This search concerns Mg4Ga2O7 (P6_3/mmc): which pressure gives a minimum direct gap of 3.2 eV, within 0.1 eV? Each run is a PBEsol calculation in VASP 6.6.1. The settings available for the runs are 0, 4, 8 and 16 GPa, and no others.

We start at 0 GPa and get 2.7 eV. The value from the first run, made at the extreme setting, is too low. With only one direction left, we take 8 GPa next. The result is 3.0 eV.

From the last two runs, a linear estimate points to 13.3 GPa. Rounding to the nearest available setting, we run at 16 GPa and obtain 3.2 eV. That is within the tolerance, and the search ends after three runs.